# Search over share of Si replaced by Ga for a specified lattice parameter c of Si2GeC (Cm)

The aim is to find the share of Si replaced by Ga that brings the lattice parameter c of Si2GeC (Cm) to 8.6441 Å, within a tolerance of 0.0100 Å. The calculations are carried out with LDA in CP2K 2026.2. Calculations could be carried out only at the following settings: 0, 5.56, 8.33 and 16.67 %.

A first calculation was made at 8.33 %. It gave 8.5020 Å.

As the value is too low and the direction is not yet known, a second point was calculated at 16.67 %. The result was 8.6477 Å.

This result falls within the accepted tolerance around the target of 8.6441 Å. No further setting was tested.

Interpolation between the runs places exactly 8.6441 Å near 16.46 %.